### Selecting crystals with the half-Heusler structure by mean nearest-neighbour distance

The mean nearest-neighbour distance of 11 crystals with the half-Heusler structure is calculated one by one with r2SCAN in VASP 6.6.1 until one comes to 2.7201 Å within 0.0200 Å.

For every candidate the mean atomic mass is available beforehand:

```
candidate	mean atomic mass (u)
LiGaC	29.6
HfNiSi	88.4
InIrP	112.7
InAuGe	128.1
MnAuSb	124.6
HfIrSb	164.2
MnGaPt	106.6
HfPtSn	164.1
InCuAu	125.1
NiPdSi	64.4
ZrGaAu	119.3
```

Among crystals with the half-Heusler structure, a higher mean atomic mass has mostly gone with a larger mean nearest-neighbour distance in earlier results. The choice of the next candidate relies on this, within crystals with the half-Heusler structure only.

Starting with NiPdSi, the calculated mean nearest-neighbour distance is 2.4036 Å. This is too low, so a crystal with a higher mean atomic mass is next: InAuGe, with 128.1 u. It gives 2.7869 Å. Drawing a straight line through the last two results gives a mean atomic mass near 117.0 u. ZrGaAu, with 119.3 u, is the closest left and gives 2.7123 Å. The search stops here, since this crystal meets the target. Total: three runs.